Question: which of 16 crystals that contain selenium has a formation energy of -0.405 eV/atom, within 0.030 eV/atom? The formation energy is calculated with PET-MAD-S 1.6 in UPET, one candidate at a time.

The table lists the mean atomic mass of all candidates, known beforehand.

```
candidate      structure  mean atomic mass (u)
Zn2CdSe3              Cc                  80.0
Cd2Hg5Se7            R3m                 127.2
ZnPb3Te3Se           R3m                 143.6
ZnHgTeSe            Pmm2                 118.1
Zn2InAgSe4            Pm                  83.7
ZnCd2HgTe2Se2         Pc                 113.0
Hg3Pb3Te4Se2        P3m1                 157.6
MgCd4Se5           I-4m2                  86.9
ZnCu2SnSe3S           Cm                  72.5
Bi4Te2Se            R-3m                 167.2
Hg4TeSe2S             Pm                 140.0
Sr3SeS2            P-3m1                  67.7
V2Se8I              I422                  78.2
ZnCdSeS             P3m1                  72.2
Zn3Se2S             Imm2                  64.4
Cd3SnTe2Se2         Pmmm                 108.6
```

Among crystals that contain selenium, those with a higher mean atomic mass mostly have a higher formation energy. The search uses this.

1. First candidate: Cd3SnTe2Se2, with -0.461 eV/atom.
2. That is too low. So the next candidate has a higher mean atomic mass: ZnCd2HgTe2Se2, with 113.0 u. It gives -0.574 eV/atom.
3. The rule of thumb fails for ZnCd2HgTe2Se2. Its result lies further from the target. Other things than the mean atomic mass matter too. Search continues. Since the value is too low, the next choice is ZnHgTeSe, whose mean atomic mass of 118.1 u is higher. It yields -0.456 eV/atom.
4. The result is below the target. Cd2Hg5Se7 has a higher mean atomic mass (127.2 u) and is tried next. It gives -0.402 eV/atom.

This is the one that was looked for, with the target of -0.405 eV/atom met.